In this example, runs with PBEsol in GPAW are made at different settings of share of Si replaced by Sn until the density of SiSeS (P1) lies within 0.06 g/cm³ of 4.12 g/cm³. The admissible settings are 0, 25, 50, 75 and 100 %, and no values between them are computed.

At 50 %, the starting point, the result is 3.87 g/cm³. The value is too low. To learn which way it moves, a second run is made at 0 %, and the result is 3.26 g/cm³.

A straight line through the last two runs reaches the target at about 70 %. The nearest available setting is 75 %, which gives 4.14 g/cm³. The result lies within the tolerance of the target value, and the search stops after three runs.